Ionisation energy across films that contain nitrogen: finding a crystal with a set value

We are given 10 films that contain nitrogen and need one with an ionisation energy of 5.85 eV, to within 0.08 eV. Candidates are calculated one by one using revTPSS in VASP. The crystal structures used here had previously been relaxed with r2SCAN. From earlier calculations we already have the band gap for every candidate:

| candidate | crystal structure | film | band gap (eV) |
|---|---|---|---|
| AlN(10-10) | wurtzite | 8.1 Å | 2.702 |
| ScAl2InN4(11-20) | P3m1 | 8.3 Å | 1.540 |
| YScInN3(110) | I4mm | 9.4 Å | 0.942 |
| KNO3(11-20) | R3m | 11.0 Å | 3.328 |
| Sc3AlInN5(010) | Imm2 | 9.0 Å | 0.965 |
| Si3As3N(0001) | P6_3/m | 9.6 Å | 1.228 |
| CsCSN(100) | Pnma | 4.0 Å | 4.560 |
| NaNO2(110) | Imm2 | 6.1 Å | 3.016 |
| NaTaN2(11-20) | R-3m | 9.3 Å | 1.620 |
| LiSi2N3(110) | Cmc2_1 | 4.6 Å | 3.412 |

Since earlier results for films that contain nitrogen show that a larger band gap mostly comes with a higher ionisation energy, the band gap serves as a guide.

We begin with Si3As3N(0001) and obtain 5.26 eV.

Too low, then. Next is NaTaN2(11-20), whose band gap of 1.620 eV is larger, and it yields 3.77 eV.

The value for NaTaN2(11-20) went the wrong way, which shows that band gap alone does not decide the outcome. We go on. As the value falls short of the target, the next candidate should have a larger band gap. This is CsCSN(100), at 4.560 eV, which gives 5.88 eV.

That result matches the target of 5.85 eV, and the search stops after three runs.